# Tuning the refractive index at 193 nm of TiSn3Se7S (Pm) through the biaxial strain in the (001) plane

We searched for the biaxial strain in the (001) plane that gave TiSn3Se7S (Pm) a refractive index at 193 nm of 1.181, within 0.006. The calculations used rev-vdW-DF2 in VASP. We could run the calculations at -2.4, -1.6, -0.8 and 0 % and at no other settings.

The search began at -1.6 %, which gave 1.165. The value lay below the target. One run could not tell us which way to move. At 0 %, we got 1.103. We had gone the wrong way. We turned back and ran at -2.4 %. It gave 1.196. We stopped here. The neighbours -2.4 % and -1.6 % gave results on either side of the target of 1.181, but both fell outside the tolerance. The closer was -2.4 %, at 1.196. Interpolating linearly between them gave roughly -2.01 %.